The 9 candidates are crystals of space group Immm, and the aim is a density of states near the Fermi level of 0.22 states/eV per atom within 0.02 states/eV per atom. Calculations use PBEsol in GPAW 26.7.0, one candidate per run. Earlier calculations give the following values of mean nearest-neighbour distance for the candidates.

| candidate | mean nearest-neighbour distance (Å) |
|---|---|
| NbPSe | 2.507 |
| Hf4TiSi5 | 2.610 |
| Ga4W | 2.455 |
| Ta2WMo | 2.746 |
| Rh2Ru | 2.646 |
| NbPS | 2.450 |
| VPd2 | 2.667 |
| ZrCo2Si6 | 2.373 |
| PtGe2Se3 | 2.646 |

The choice was guided by earlier results for crystals of space group Immm: where the mean nearest-neighbour distance is larger, the density of states near the Fermi level is mostly higher as well.

A first calculation, for Ta2WMo, gives 0.70 states/eV per atom.

Above target, so the next candidate has a smaller mean nearest-neighbour distance: Ga4W at 2.455 Å, giving 0.31 states/eV per atom.

A straight line through the last two points meets the target at a mean nearest-neighbour distance of about 2.388 Å. ZrCo2Si6 is taken as nearest, at 2.373 Å, and gives 0.23 states/eV per atom.

The target of 0.22 states/eV per atom is met by this crystal. The search is complete after three runs.